This section searches 12 crystals that contain indium for a longitudinal speed of sound of 6.63 km/s, with a tolerance of 0.10 km/s. The calculations use PET-MAD-S 1.6 in UPET 0.3.1 and proceed candidate by candidate.

The mean atomic mass of every candidate is already known. The table lists it.

\begin{tabular}{lr}
\hline
candidate & mean atomic mass (u) \\
\hline
InAs (rock salt) & 94.9 \\
Al2GaInSbAs3 (P1) & 73.1 \\
In6AsP5 (C222) & 76.6 \\
InRh (CsCl type) & 108.9 \\
Ba3Al2In2 (Immm) & 99.4 \\
In2Ag2SeS3 (C2) & 77.6 \\
In2B3N5 (C2) & 33.2 \\
ScAl3In4N8 (Cm) & 43.6 \\
In2AsP (Pm) & 83.9 \\
Al4In2SbAs3P2 (Cm) & 62.2 \\
In4SbAs2P (Pm) & 95.2 \\
In3Ag3PbSb (Pm) & 124.6 \\
\hline
\end{tabular}

Among crystals that contain indium, a higher mean atomic mass has in earlier results mostly gone together with a lower longitudinal speed of sound. The search draws on this tendency.

A first calculation for Ba3Al2In2 gives a longitudinal speed of sound of 3.25 km/s. The result falls short of the target. We therefore turn to ScAl3In4N8, whose mean atomic mass of 43.6 u is lower. Its value is 6.92 km/s. Too high a result points to a crystal with a higher mean atomic mass. The choice is Al4In2SbAs3P2, with 62.2 u. It yields 5.10 km/s. The search ends without a match. On the results so far and the rule that guided the search, the wanted crystal should have a mean atomic mass between 43.6 u and 62.2 u. None of the untried candidates lies in that range. The closest result was that of ScAl3In4N8, at 6.92 km/s.